This section finds the biaxial strain in the (0001) plane giving Mg4TeSe3 (R3m) a density of 3.387 g/cm³, within 0.006 g/cm³, using PBE calculations in VASP. Calculations are available only at -3, -2, -1 and 0 %.

A first calculation at 0 % gives 3.345 g/cm³. -1 % is chosen next. The value so far is too low, and stretching a crystal usually lowers its density. The run with -1 % gives 3.387 g/cm³. That lies within the tolerance, so no further runs are made.